We are looking among 13 films with (010) faces that contain sulfur for one with an ionisation energy of 4.875 eV, give or take 0.060 eV. Each candidate is calculated separately with PBEsol in GPAW 26.7.0.

The table shows the band gap of every candidate, taken from earlier calculations.

```
candidate        crystal structure    film  band gap (eV)
PdSeS(010)                  Pca2_1   5.9 Å          0.832
Pb3SeS2(010)                  Immm   9.0 Å          0.752
Sb4Te3S3(010)                   Cm   4.1 Å          1.397
InCuSeS(010)                    Cc   4.0 Å          1.398
Pt2TeSe2S(010)                  Cm   3.8 Å          0.578
Al3GaS6(010)                    Cm   7.2 Å          1.462
ZnCd3Se2S2(010)                 Cm   4.1 Å          2.371
AlGa2InS6(010)                  Cm   5.5 Å          1.612
Ge4Te2SeS(010)                  Cm   8.0 Å          0.586
BaS2(010)                     C2/c   7.0 Å          1.182
Li2Ga2Se3S(010)                 Cm   5.9 Å          1.530
PbSO3(010)                  P2_1/m  10.6 Å          2.960
Ga2SeS2(010)                    Cc   9.8 Å          1.518
```

In earlier results for films with (010) faces that contain sulfur, the ionisation energy was mostly higher where the band gap was larger. This tells us which candidate to try next.

First up is PdSeS(010), which gives 5.297 eV. That is too high, so the next pick has a smaller band gap: Pt2TeSe2S(010), at 0.578 eV. It gives 4.837 eV. That matches the target 4.875 eV within the tolerance, so this is the crystal we wanted.